Setting the thickness of a film with (100) faces so that Al2O3 (C2/m) has the required minimum direct gap

The minimum direct gap of Al2O3 (C2/m) is to be brought to 4.234 eV, within 0.010 eV, by choosing the thickness of a film with (100) faces. Each run is a WC calculation in SIESTA. Structural relaxation had been carried out beforehand with PBEsol. Restrict the search to 5.7, 11.5, 17.2 and 22.9 Å, since these are the only settings at which runs can be carried out.

At 17.2 Å the result is 4.449 eV. The result is too high. To find the direction a second run is needed: at 11.5 Å it gives 4.407 eV. Since the last step did not go far enough, 5.7 Å is tried next, giving 4.229 eV. That lies within the tolerance, and the search is complete after three runs.

All the runs mentioned so far are given in the table below, in the order of calculation.

<table>
<tr><th>thickness (Å)</th><th>minimum direct gap (eV)</th></tr>
<tr><td>17.2</td><td>4.449</td></tr>
<tr><td>11.5</td><td>4.407</td></tr>
<tr><td>5.7</td><td>4.229</td></tr>
</table>